# Dependence of the formation energy of Pb6TeSe2S3 (C2/m) on share of Pb replaced by Sn

We determine the share of Pb replaced by Sn at which the formation energy of Pb6TeSe2S3 (C2/m) reaches -0.41 eV/atom, within 0.01 eV/atom, using PBEsol calculations in GPAW 26.7.0. Calculations are available only at 0, 33.3, 66.7, 83.3 and 100 %.

The first run, at 83.3 %, gives -0.43 eV/atom. A single run leaves the direction open, and the value is below the target. We therefore calculate at 33.3 % as well and obtain -0.47 eV/atom. We reverse direction to 100 %, since the previous step led away from the target. This gives -0.41 eV/atom. The target of -0.41 eV/atom is thus met within the tolerance, and the search stops here.